Here's the question: at which biaxial strain in the (10-10) plane does the volume per atom of CdS (P6_3mc) reach 25.180 Å³, to within 0.030 Å³? We answer it with Stillinger-Weber calculations in LAMMPS. Our options for the calculation are -0.5, 0, +0.5 and +1 %. Any answer has to be one of these.

Starting with -0.5 %, the result is 24.653 Å³. With the value too low, and given that stretching a crystal usually gives it more volume, the next setting to try is 0 %. It gives 24.833 Å³. Put a straight line through the last two results and it crosses the target around +0.96 %. The closest setting on offer is +1 %, which gives 25.195 Å³. Here the result is inside the tolerance, and the search is done after three runs.